Finding the share of F replaced by Cl at which RbF (rock salt) has the wanted electronic permittivity

We want to find the share of F replaced by Cl at which the electronic permittivity of RbF (rock salt) comes to 2.186, to within 0.010, using PBEsol calculations in Quantum ESPRESSO 7.5. Only the settings 0, 25, 50, 75 and 100 % are available for runs.

The search begins at 0 %, with a result of 2.141. The first run already used the setting at the end of the range, and its value came out too low. Only settings on one side remain, so the next run used 25 %, which gave 2.179. That meets the target of 2.186 within the tolerance, which ends the search after two runs.